### Searching crystals with the fcc structure for a target elastic constant C12

We search among 14 crystals with the fcc structure for one with an elastic constant C12 of 68 GPa within 8 GPa, computing one candidate at a time with PET-OMat-S in UPET 0.3.1.

The following table gives the mean nearest-neighbour distance of the candidates, as obtained in earlier calculations.

```
candidate,mean nearest-neighbour distance (Å)
Rb,5.056
Pt,2.806
Cs,5.480
Pd,2.788
Ca,3.903
Ni,2.478
Li,3.051
Ti,2.899
Ag,2.934
Er,3.504
Tc,2.735
Ac,4.006
K,4.704
Bi,3.533
```

Among crystals with the fcc structure, a larger mean nearest-neighbour distance has mostly gone together with a lower elastic constant C12 in earlier results, and the search makes use of this.

We start with Pt. The calculation gives 237 GPa.

This is too high, so we take a crystal with a larger mean nearest-neighbour distance next: K, whose mean nearest-neighbour distance is 4.704 Å. It gives 3 GPa.

A linear estimate from the last two results places the target near a mean nearest-neighbour distance of 4.177 Å. We take Ac, the closest remaining candidate at 4.006 Å, and obtain 20 GPa.

Too low. Next comes Er, with a smaller mean nearest-neighbour distance of 3.504 Å. We obtain 32 GPa.

To raise the result, we pick Li, whose mean nearest-neighbour distance is smaller at 3.051 Å. The calculation gives 14 GPa.

For Li the value moves the wrong way. The mean nearest-neighbour distance guides the search only in part, and we continue. Since the result is too low, we go to a smaller mean nearest-neighbour distance: Ti, at 2.899 Å, gives 70 GPa.

With its value inside the tolerance around the target of 68 GPa, this crystal completes the search after six runs.